Which of 14 crystals that contain aluminium has a maximum zone-centre phonon frequency without LO shift of 362.7 cm⁻¹, within 20.0 cm⁻¹? Candidates are calculated one by one with PBEsol in VASP 6.6.1. The table lists the known mean atomic mass of each candidate.

<table>
<tr><th>candidate</th><th>mean atomic mass (u)</th></tr>
<tr><td>AlGa3Sb3As (R3m)</td><td>85</td></tr>
<tr><td>AlInSbN (P-4m2)</td><td>69</td></tr>
<tr><td>AlTlAsP (Pmn2_1)</td><td>84</td></tr>
<tr><td>Al2In3As3P2 (Cm)</td><td>69</td></tr>
<tr><td>Na2AlIn (F-43m)</td><td>47</td></tr>
<tr><td>ScAlN2 (Pmc2_1)</td><td>25</td></tr>
<tr><td>Zn2AlAgTe4 (I-42m)</td><td>97</td></tr>
<tr><td>AlGa3P4 (P3m1)</td><td>45</td></tr>
<tr><td>AlSb (R-3m)</td><td>74</td></tr>
<tr><td>Sc2AlIn3N6 (C2/m)</td><td>45</td></tr>
<tr><td>TiNbAl2 (I-4m2)</td><td>49</td></tr>
<tr><td>Al3Pd5 (Cmmm)</td><td>77</td></tr>
<tr><td>Al5Ni (I4/mcm)</td><td>32</td></tr>
<tr><td>LuScAl2O6 (P-3m1)</td><td>37</td></tr>
</table>

The choice follows a trend seen before in crystals that contain aluminium. A higher mean atomic mass there mostly means a lower maximum zone-centre phonon frequency without LO shift.

Starting point ScAlN2, result 745.0 cm⁻¹. The result is above target, so AlSb, with a higher mean atomic mass of 74 u, is next. It gives 188.7 cm⁻¹. The result is below target, so TiNbAl2, with a lower mean atomic mass of 49 u, is next. It gives 355.1 cm⁻¹. Result for TiNbAl2, 355.1 cm⁻¹, satisfies the target of 362.7 cm⁻¹ after three runs.